Matching a required band gap within crystals that contain silicon

This search targets a band gap of 0.75 eV, within 0.05 eV, among 11 crystals that contain silicon. Each candidate is calculated separately with r2SCAN+D3(BJ) in GPAW. For each candidate, the formation energy is known from earlier calculations and is listed below.

| candidate | structure | formation energy (eV/atom) |
|---|---|---|
| Be2Si | antifluorite | 0.2547 |
| SiSnSe3S | P3m1 | -0.4203 |
| TiSiP2I2 | Pm | -0.4486 |
| SiSnS4 | P3m1 | -0.5880 |
| ZnAu2SiH8 | P3m1 | 0.4412 |
| SiGe3S8 | I-42m | -0.5347 |
| Zn3SiSe | P3m1 | 0.0109 |
| SiC | Cmmm | 0.2758 |
| SiGeBi2Te6 | P31m | -0.2014 |
| SiSbTe3 | R-3 | -0.1346 |
| SiPbAs2 | R3m | 0.0474 |

Among crystals that contain silicon, previous calculations indicate that those with a higher formation energy tend to have a smaller band gap. The search uses this trend. First, SiC is calculated, yielding 0.00 eV. This is too low, so a crystal with a lower formation energy follows: SiGeBi2Te6, with -0.2014 eV/atom. It gives 0.76 eV. This crystal meets the target of 0.75 eV within the tolerance, so the search stops here.